For Al2InN3 (I-4m2), the goal is a lattice thermal conductivity at 300 K of 97.03 W/(m K) within 0.60 W/(m K), and PBEsol calculations in Quantum ESPRESSO 7.5 are used to find the biaxial strain in the (001) plane that achieves it. Because the runs could be performed only at -4.5, -3, -1.5 and 0 %, the search for the wanted value is restricted to these settings.

We begin at 0 %, which yields 91.40 W/(m K). With the first run at a limit of the range and its value too low, the search could move in one direction only. It turned next to −1.5 %, and the result was 97.16 W/(m K). This lies within the tolerance, so the search ends here.